Among 12 chlorine-doped crystals, the aim is to find a crystal with a substitution energy of 5.046 eV, within 0.200 eV. Each candidate is calculated in turn, using r2SCAN in the unnamed plane-wave code.

As a starting point, the workflow draws on earlier calculations of the distance to the site's neighbours, listed here for every candidate.

```json
[
  {"candidate": "Ti5Se4", "crystal structure": "I4/m", "defect": "Cl-doped, cell of 27 atoms", "mean distance to neighbours (Å)": 2.5848},
  {"candidate": "GeSnO4", "crystal structure": "P2/c", "defect": "Cl-doped, cell of 24 atoms", "mean distance to neighbours (Å)": 2.3640},
  {"candidate": "Ag2HgSnSe2S2", "crystal structure": "C2", "defect": "Cl-doped, cell of 32 atoms", "mean distance to neighbours (Å)": 3.0322},
  {"candidate": "Ca3SiO5", "crystal structure": "R3m", "defect": "Cl-doped, cell of 27 atoms", "mean distance to neighbours (Å)": 2.5776},
  {"candidate": "Mg2GaCuSe4", "crystal structure": "I-42m", "defect": "Cl-doped, cell of 40 atoms", "mean distance to neighbours (Å)": 2.6957},
  {"candidate": "Se", "crystal structure": "P3_121", "defect": "Cl-doped, −2.25% biaxial strain in the (0001) plane, cell of 27 atoms", "mean distance to neighbours (Å)": 2.5820},
  {"candidate": "HfCu2Se3", "crystal structure": "C2/m", "defect": "Cl-doped, cell of 24 atoms", "mean distance to neighbours (Å)": 2.8848},
  {"candidate": "Zr6CN3", "crystal structure": "R3", "defect": "Cl-doped, cell of 40 atoms", "mean distance to neighbours (Å)": 2.4900},
  {"candidate": "TaWO4", "crystal structure": "P-42_1m", "defect": "Cl-doped, cell of 24 atoms", "mean distance to neighbours (Å)": 2.4100},
  {"candidate": "Sn3PbTe4", "crystal structure": "Cmmm", "defect": "Cl-doped, cell of 32 atoms", "mean distance to neighbours (Å)": 3.2287},
  {"candidate": "Zr2SnC", "crystal structure": "P6_3/mmc", "defect": "Cl-doped, cell of 32 atoms", "mean distance to neighbours (Å)": 2.5092},
  {"candidate": "OsS2", "crystal structure": "Pa-3", "defect": "Cl-doped, cell of 48 atoms", "mean distance to neighbours (Å)": 2.4485}
]
```

In earlier results for chlorine-doped crystals, crystals whose distance to the site's neighbours is larger mostly have a substitution energy that is lower, which serves as a guide for the selection.

1. The search starts with Cl-doped TaWO4, and the calculation gives 3.582 eV.
2. The result falls short of the target, so the search moves to Cl-doped GeSnO4, whose distance to the site's neighbours of 2.3640 Å is smaller. It gives 5.042 eV.

The result matches the target of 5.046 eV within the tolerance, so the search stops with this crystal.